Screening films with (110) faces by electron affinity

Which of 11 films with (110) faces reaches an electron affinity of 1.67 eV, within 0.10 eV? We answer this with PBE in Quantum ESPRESSO, calculating one candidate at a time. Earlier calculations give the mean nearest-neighbour distance of each candidate, listed below.

| candidate | crystal structure | film | mean nearest-neighbour distance (Å) |
|---|---|---|---|
| AlN(110) | zinc blende | 10.9 Å | 1.866 |
| BN(110) | zinc blende | 10.3 Å | 1.529 |
| Sr2SeS(110) | P4/mmm | 12.4 Å | 3.030 |
| CsTlICl(110) | P4mm | 7.0 Å | 3.149 |
| CaV2O6(110) | C2/m | 13.8 Å | 1.770 |
| Y2Sc2InN5(110) | I4/mmm | 4.8 Å | 2.207 |
| In2Si2O7(110) | C2/m | 10.5 Å | 1.734 |
| InSb(110) | zinc blende | 18.8 Å | 2.860 |
| MgHf2IN3(110) | P4/mmm | 4.5 Å | 2.223 |
| KAg3Se2(110) | C2/m | 12.7 Å | 2.663 |
| CdTe(110) | zinc blende | 4.7 Å | 2.789 |

This trend holds for films with (110) faces in earlier results: as the mean nearest-neighbour distance gets larger, the electron affinity mostly gets smaller. It guides which candidate comes next.

1. The first candidate is KAg3Se2(110), with an electron affinity of 3.27 eV.
2. To bring the value down, the next candidate is Sr2SeS(110), with a larger mean nearest-neighbour distance of 3.030 Å. It gives 2.15 eV.
3. The result exceeds the target. We pick CsTlICl(110), with a larger mean nearest-neighbour distance of 3.149 Å, and obtain 1.70 eV.

That matches the target of 1.67 eV within the tolerance, and the search ends after three runs.